The question is which of 11 crystals that contain scandium has an effective hole mass of 1.766 mₑ, within 0.030 mₑ. The effective hole mass is calculated for one candidate at a time with PBEsol in Quantum ESPRESSO. The minimum direct gap of each candidate, known from earlier calculations, is listed in the table below.

```
candidate         minimum direct gap (eV)
Y6ScInN8 (C2/m)                       0.7
ScGaSb2 (P3m1)                        0.5
Y2Sc2InN5 (Cm)                        1.4
ScGaB2N4 (P-42m)                      2.5
Sc6GaInN8 (C2)                        0.9
ScAl2N3 (P3m1)                        3.0
Sc2AlGaN4 (Imm2)                      0.7
ScHF2 (P4/mmm)                        2.9
Sc5AlN6 (R32)                         1.6
Y2Sc2InN5 (R-3m)                      1.2
ScAl3N4 (Pm-3m)                       2.0
```

Previous calculations on crystals that contain scandium mostly show a larger effective hole mass for those with a larger minimum direct gap. The search was guided accordingly. A first calculation for ScAl3N4 yields 0.423 mₑ. With the result below the target, ScAl2N3 is calculated next, as its minimum direct gap of 3.0 eV is larger. This yields 1.756 mₑ. With this, the sought crystal is found, and no further candidates were calculated.